Which of 14 crystals with the rock-salt structure has a density of 11.57 g/cm³, within 0.30 g/cm³? The density was calculated for one candidate at a time with PBEsol+D3(BJ) in VASP 6.6.1. For every candidate, the mean atomic mass is known beforehand and given below.

| candidate | mean atomic mass (u) |
|---|---|
| VH | 26 |
| LaTe | 133 |
| CaO | 28 |
| TaN | 97 |
| EuS | 92 |
| PbS | 120 |
| PbTe | 167 |
| YSe | 84 |
| HfB | 95 |
| PbSe | 143 |
| LiH | 4 |
| YSb | 105 |
| NbC | 52 |
| InTe | 121 |

In earlier results for crystals with the rock-salt structure, crystals with a higher mean atomic mass have mostly shown a higher density. This observation is used to choose among the candidates.

The search begins with NbC, which gives 8.10 g/cm³. The next candidate is TaN, selected for its higher mean atomic mass of 97 u, since the previous value was too low. Its result is 15.73 g/cm³. Linear estimate from the last two points: target at a mean atomic mass of about 72 u. Closest remaining candidate: YSe, at 84 u. Result: 6.26 g/cm³. Linear estimate from the last two results: a mean atomic mass of about 91 u. The closest remaining candidate is EuS, at 92 u. It gives 6.83 g/cm³. The value lies below the target. HfB, whose mean atomic mass is higher at 95 u, is therefore calculated next and gives 11.71 g/cm³. Since the value is within the tolerance, this crystal is identified as the one sought, and no further candidates need to be examined.